Selecting from crystals that contain mercury by their Debye temperatures

Among 13 crystals that contain mercury, we look for one whose Debye temperature comes to 159.3 K, allowing 5.0 K. The Debye temperature is obtained with Stillinger-Weber in LAMMPS, candidate by candidate. For every candidate the mean atomic mass is known in advance. The values are given below.

```json
[
  {"candidate": "ZnCd2Hg3Te3Se3 (Cm)", "mean atomic mass (u)": 126},
  {"candidate": "Zn3Cd2HgS6 (Pm)", "mean atomic mass (u)": 68},
  {"candidate": "CdHg4Te5 (Imm2)", "mean atomic mass (u)": 155},
  {"candidate": "Hg4TeS3 (I-42m)", "mean atomic mass (u)": 128},
  {"candidate": "ZnCd2Hg3Te6 (P1)", "mean atomic mass (u)": 138},
  {"candidate": "Zn2HgS3 (P3m1)", "mean atomic mass (u)": 71},
  {"candidate": "Hg5TeSe4 (I-4m2)", "mean atomic mass (u)": 145},
  {"candidate": "ZnHg2Te2S (P3m1)", "mean atomic mass (u)": 126},
  {"candidate": "Cd5HgSe6 (P31m)", "mean atomic mass (u)": 103},
  {"candidate": "Zn2Hg2Te3S (Pmm2)", "mean atomic mass (u)": 118},
  {"candidate": "Hg3SeS2 (Imm2)", "mean atomic mass (u)": 124},
  {"candidate": "Zn3HgSe2S2 (Pmm2)", "mean atomic mass (u)": 77},
  {"candidate": "Hg5Te4Se (Imm2)", "mean atomic mass (u)": 159}
]
```

Previous results for crystals that contain mercury indicate that a higher mean atomic mass mostly comes with a lower Debye temperature. Candidates are chosen with this in mind.

Calculated first, Hg4TeS3 has a Debye temperature of 181.3 K. This is too high, so a crystal with a higher mean atomic mass comes next: ZnCd2Hg3Te6, with 138 u. It gives 163.4 K. Here the target of 159.3 K is met, and the crystal in question has been found after two runs.